# Reaching a set lattice parameter b in MnPtS4 (single layer) by adjusting the share of S replaced by Se

At which share of S replaced by Se does the lattice parameter b of MnPtS4 (single layer) come to 6.3027 Å, within 0.0200 Å? Calculations with PBE in VASP 6.6.1 answer this. The data set covers 0, 25, 50, 75 and 100 % and no intermediate settings.

The first run, at 75 %, gives 6.2170 Å. This is too low, and one run does not show which way to go, so a second run follows at 50 %. It gives 6.1472 Å.

Moving in this direction took the value further from the target, so the next run switches sides to 100 %. It gives 6.2945 Å. With the target of 6.3027 Å met within the tolerance, the search ends.